ZnHg6S7 (I-4m2): locating a target volume per atom as a function of pressure

For ZnHg6S7 (I-4m2), the pressure yielding a volume per atom of 24.956 Å³ to within 0.040 Å³ is sought. PET-MAD-S 1.6 calculations with UPET are used for this purpose. The search was confined to the discrete settings 0, 0.5, 1 and 2 GPa.

An initial run at 0.5 GPa yields 24.863 Å³.

The value obtained so far was too low. Since pressure lowers the volume per atom, the search was moved to 0 GPa, where 25.078 Å³ was obtained.

No setting meets the tolerance. The neighbouring settings 0 GPa and 0.5 GPa give results either side of the target of 24.956 Å³, but neither lies close enough. The nearer is 0.5 GPa, with 24.863 Å³, and a straight line between the two results reaches 24.956 Å³ at about 0.28 GPa.